### Matching a target formation energy within crystals that contain germanium

The aim was to identify which of 13 crystals that contain germanium had a formation energy of −2.0631 eV/atom within 0.0800 eV/atom. Candidates were calculated one after the other with PBEsol in VASP. For each candidate, the volume per atom had been obtained in earlier calculations. These values are shown below.

| candidate | structure | volume per atom (Å³) |
|---|---|---|
| CoCu2GeTe4 | I-42m | 25.227 |
| W2GeSnO8 | Cmm2 | 12.730 |
| NiRuGe | P4/nmm | 12.844 |
| ZnGeTe2 | I4/mcm | 24.814 |
| GeSnTe2 | R-3m | 28.343 |
| TaSi5Ge3C3 | Cm | 14.983 |
| GeSn2Sb | Cm | 25.218 |
| Pt3RuSi2Ge2 | Pm | 15.133 |
| GePbB2O6 | R-3 | 11.020 |
| Y2Re4GeSnC2 | Amm2 | 16.707 |
| HfGe4SnO8 | P2/m | 14.251 |
| GeSn5C2 | R3m | 21.694 |
| CoPd3Si2Ge2 | Pm | 14.343 |

The selection relied on a trend observed earlier for crystals that contain germanium: where the volume per atom was larger, the formation energy was mostly higher as well. The search started with Pt3RuSi2Ge2 and obtained −0.6125 eV/atom. The result exceeded the target, so a candidate with a smaller volume per atom was calculated next. For GePbB2O6, with 11.020 Å³, the result was −2.0379 eV/atom. The search among crystals ended here, as this candidate matched the target within the tolerance.